**Density of TiTaVC3 (I4mm) as a function of biaxial strain in the (001) plane**

This section determines, by PBEsol calculations in VASP 6.6.1, the biaxial strain in the (001) plane for which the density of TiTaVC3 (I4mm) is 9.02 g/cm³, within 0.02 g/cm³. Runs are restricted to the settings -1.6, -0.8, 0, +0.8 and +1.6 %.

The initial run is made at 0 % and gives 8.77 g/cm³. At this stage the result was too low. It is known that stretching a crystal usually lowers its density. Accordingly, the search moved to -0.8 %, where the calculated value was 8.89 g/cm³.

A linear estimate from the last two runs places the target near -1.67 %. The closest available setting is -1.6 %, which gives 9.01 g/cm³. This result lies within the tolerance, and the search ended.